On the choice of strain along [0001] under uniaxial stress for a given uniaxial stress of AlGa6As5P2 (R3m)

The question addressed is which strain along [0001] under uniaxial stress brings the uniaxial stress of AlGa6As5P2 (R3m) to 1.696 GPa, within 0.200 GPa. Answers are obtained from SevenNet-0 calculations carried out in SevenNet. Calculations are available only at the following settings: -2, -1, +1 and +2 %.

Starting at -2 %, one obtains -1.805 GPa. So far the value is too low. It is known that more stretching needs more tensile stress. The search therefore moves to -1 %, and the result is -0.904 GPa. A linear estimate from the two latest runs gives approximately +1.9 %. The nearest available setting is +2 %, where the result is 1.794 GPa. This is within the tolerance around the target, and no further runs are needed. The search required three runs in total.